### Screening of crystals that contain aluminium for elastic constant C44

Which of 14 crystals that contain aluminium has an elastic constant C44 of 22.46 GPa, within 3.00 GPa? The elastic constant C44 is calculated for one candidate at a time with PET-OMat-S+D3(BJ) in UPET 0.3.1.

Earlier calculations provide the formation energy for every candidate, as shown below.

```
candidate           formation energy (eV/atom)
AlGa2InS6 (R3)                           -0.77
InAlSb2 (P-4m2)                          -0.03
AlN (wurtzite)                           -1.56
AlIn3Sb3As (R3m)                         -0.07
Al3In3As5P (P3m1)                        -0.27
Al3SbAs2 (P3m1)                          -0.26
AlGa4As5 (I-4)                           -0.31
AlAgHg2Te4 (I-42m)                       -0.18
Al2Ga2InP5 (R3m)                         -0.41
Al4GaP5 (R3m)                            -0.54
Al2SbAs (R3m)                            -0.20
Sc2AlInN4 (R-3m)                         -1.30
Al3As2P (P3m1)                           -0.46
Al6GaAs7 (I-4m2)                         -0.39
```

For crystals that contain aluminium, earlier results indicate that the elastic constant C44 mostly falls as the formation energy rises: a higher formation energy usually means a lower elastic constant C44. This informs the selection.

The first calculation, of Al2Ga2InP5, yields 37.77 GPa.

Too high, so the search turns to a higher formation energy, choosing AlAgHg2Te4 (-0.18 eV/atom), which gives 20.78 GPa.

The search ends here, as this crystal fulfils the requirement.